This example searches among 9 palladium-doped crystals that contain oxygen. The goal is a maximum gap near the Fermi level of 0.8 eV, within 0.1 eV. Each run calculates one candidate with PBE in VASP 6.6.1.

Start with what is known. Earlier calculations give the following changes in volume per atom for the candidates.

```
candidate	crystal structure	defect	change in volume (%)
Li2HfWO6	R3	Pd-doped, cell of 40 atoms	2.3
SnO2	I4_1/amd	Pd-doped, cell of 30 atoms	-1.2
HfO2	I4_1/amd	Pd-doped, cell of 30 atoms	-1.1
TiO2	Pnma	Pd-doped, cell of 24 atoms	-4.4
Zr3HfO8	Immm	Pd-doped, cell of 24 atoms	-1.8
Li2TaNbO6	R3	Pd-doped, cell of 40 atoms	2.1
HfTiO4	Pmma	Pd-doped, cell of 24 atoms	0.8
ZrO2	Pnma	Pd-doped, cell of 24 atoms	-3.9
SiGeO4	Cmmm	Pd-doped, cell of 24 atoms	1.6
```

To choose, we look at earlier results for palladium-doped crystals that contain oxygen. There, a smaller maximum gap near the Fermi level mostly goes with a larger change in volume per atom.

1. The search begins with Pd-doped Zr3HfO8, which gives 1.5 eV.
2. The value exceeds the target. Next is Pd-doped SiGeO4, with a larger change in volume per atom, namely 1.6 %. The calculation gives 0.8 eV.

This is the crystal sought. We found it after two runs.